Which of 10 crystals that contain caesium has a minimum direct gap of 1.43 eV, within 0.10 eV? We calculate the minimum direct gap for one candidate at a time with PBEsol in CP2K 2026.2. The crystal structures had been relaxed with PBE before these calculations. The mean atomic mass needs no new calculation. The values for all candidates are these:

| candidate | mean atomic mass (u) |
|---|---|
| Cs3NbO8 (I-42m) | 51.64 |
| CsH (CsCl type) | 66.96 |
| Cs2LiYCl6 (Fm-3m) | 57.44 |
| Cs2CdSnI6 (P4/m) | 125.83 |
| Cs2Pb2Br3Cl3 (P-4m2) | 102.63 |
| CsLuTi2O6 (Amm2) | 49.96 |
| Cs2Se3 (Cmc2_1) | 100.55 |
| CsRbAu6S4 (Cm) | 127.37 |
| Cs2InTlF6 (Fm-3m) | 69.90 |
| CsMgCl3 (P6_3/mmc) | 52.71 |

Previous results for crystals that contain caesium point to a simple trend, in which those with a higher mean atomic mass mostly have a smaller minimum direct gap. The choice of candidates follows this trend. The first candidate is Cs3NbO8, and its minimum direct gap comes out as 2.89 eV. The result is above the target, so we pick a crystal with a higher mean atomic mass. Cs2InTlF6, at 69.90 u, gives 4.41 eV. For Cs2InTlF6 the result moved the wrong way, against the rule of thumb, which shows that the mean atomic mass does not settle everything. The search continues. To bring the result down, we choose CsRbAu6S4, whose mean atomic mass is higher at 127.37 u. The calculation gives 1.47 eV. This crystal meets the target of 1.43 eV within the tolerance, which ends the search after three runs.